Which strain along [110] under uniaxial stress brings the density of HgRu3C (Pm-3m) to 12.411 g/cm³, within 0.007 g/cm³? The answer is sought with PBE in Quantum ESPRESSO. Calculations are available only at the following settings: -3, -2, -1 and 0 %.

The search begins at -2 %, with a result of 12.504 g/cm³.

So far the result is too high. It is known that stretching a crystal usually lowers its density. The search therefore continues with 0 % and obtains 12.415 g/cm³.

Here the result meets the tolerance, and the search ends.